Below, the pressure is varied for Ti9Nb (P-6m2) until its volume per atom lies within 0.1 Å³ of 17.2 Å³. The calculations were done in tblite with GFN1-xTB. Keep in mind that runs exist for 0, 5, 10 and 20 GPa only.

The first run, at 20 GPa, gives 15.4 Å³. We know that pressure lowers the volume per atom. With the value too low, the next run uses 5 GPa and gives 16.7 Å³. A linear estimate from the last two runs puts the target near -0.8 GPa. We use the closest available setting, 0 GPa, and get 17.2 Å³. This is within the tolerance, so the search stops here.

The table below lists every run described above, in the order in which it was made.

```
pressure (GPa)	volume per atom (Å³)
20	15.4
5	16.7
0	17.2
```